Our goal is a crystal with a density of states near the Fermi level of 0.788 states/eV per atom, within 0.030 states/eV per atom, among 13 crystals that contain cobalt. With WC in SIESTA 5.4.2, we calculate one candidate at a time until we find one. All calculations start from structures that were relaxed with PBEsol in a previous step.

We can use the mean atomic mass, which is already known for all candidates, and which the table below lists.

| candidate | structure | mean atomic mass (u) |
|---|---|---|
| CoCu2Pt2 | R3m | 115.2 |
| Co3Pd | R-3m | 70.8 |
| AlCo | P2_13 | 43.0 |
| Co3Pd2PtSi3 | Amm2 | 74.3 |
| Co3SiGe | Cmcm | 55.5 |
| MnCo | WC type | 56.9 |
| CaCoNiAs2 | I-4m2 | 61.5 |
| CoNiSi4 | P4/mmm | 38.3 |
| Co2NiSi6 | I4/mmm | 38.3 |
| Fe2CoNi2 | I4mm | 57.6 |
| Co4SiGe | P-6m2 | 56.1 |
| VAlCo2 | Heusler | 48.9 |
| BaCoSO | Cmcm | 61.1 |

Among crystals that contain cobalt, earlier results show that the density of states near the Fermi level is mostly higher when the mean atomic mass is higher, which gives us a sensible order in which to test the candidates.

The calculation for Co3SiGe, our first candidate, yields 0.612 states/eV per atom. The result lies below the target. Following the rule of thumb, we pick a crystal whose mean atomic mass is higher, namely Co3Pd (70.8 u), and obtain 1.104 states/eV per atom. A straight line through the last two results puts the target at a mean atomic mass of about 61.0 u. Of the candidates left, BaCoSO is closest, at 61.1 u. It gives 0.623 states/eV per atom. From the last two results, a linear estimate gives a mean atomic mass of roughly 64.4 u. Among the candidates left, CaCoNiAs2 is nearest with 61.5 u. The result is 0.794 states/eV per atom. That makes this crystal the one sought, and no further candidates need to be checked.